Which of the crystals of space group I4/mmm has the wanted effective hole mass?

The search covers 9 crystals of space group I4/mmm, looking for an effective hole mass of 0.38 mₑ within 0.04 mₑ. I calculated the effective hole mass for one candidate at a time, with r2SCAN in VASP.

Here is the band gap of each candidate, taken from earlier calculations:

```
candidate,band gap (eV)
Cs2InAgCl2F4,2.64
Cs2AgAuBr6,0.61
Cs2SnPbBr4Cl2,1.33
ScAg3Cl4F2,3.03
Cs2BaSnBr2Cl4,3.61
Sr4Sb2O,1.33
Y2GaN3,1.16
Li2PdH4,1.61
Y2TeO2,1.43
```

Among crystals of space group I4/mmm, a larger band gap has mostly gone with a larger effective hole mass in earlier results. I used that to guide the choice.

The search begins with ScAg3Cl4F2. Its effective hole mass is 2.15 mₑ. The value is too high. Going to a smaller band gap leads to Cs2AgAuBr6 at 0.61 eV, which gives 0.31 mₑ. Since the value falls short, the next candidate is Y2GaN3, whose band gap of 1.16 eV is larger. The result is 0.40 mₑ. That is close enough to 0.38 mₑ, so the search stops with this crystal.